For Al2GaN3 (P4/nmm), the pressure is to be found at which the band gap comes to 3.264 eV, with a tolerance of 0.030 eV. The runs are done with r2SCAN in VASP 6.6.1. Only the settings 0, 5, 10 and 20 GPa can be used for the runs.

First, 0 GPa is tried. This gives 2.987 eV. Too low a value was returned by the first run, made at an extreme setting. This left settings on a single side, of which 10 GPa was taken next. It gave 3.280 eV. With this, the target of 3.264 eV is met within the tolerance, and the search is ended. By interpolation between runs, the exact value of 3.264 eV corresponds to about 9.45 GPa.